Target for C (diamond): ionisation energy of 3.758 eV, tolerance 0.020 eV. The setting varied is thickness of a hydrogen-capped film with (111) faces. Calculations use LDA in Quantum ESPRESSO. All structures were relaxed with PBE before these calculations. We can compute at 6.2, 10.3, 14.4 and 18.6 Å, and at no setting in between.

Run 1: 6.2 Å, result 4.083 eV.

Too high on the first run, which already used an extreme setting. The search can only continue on the opposite side. 10.3 Å gives 3.847 eV.

Still short of the target. Further on, at 14.4 Å: 3.747 eV.

Close enough to the target of 3.758 eV. Search finished.

The table gives all runs described here, in chronological order.

| thickness (Å) | ionisation energy (eV) |
|---|---|
| 6.2 | 4.083 |
| 10.3 | 3.847 |
| 14.4 | 3.747 |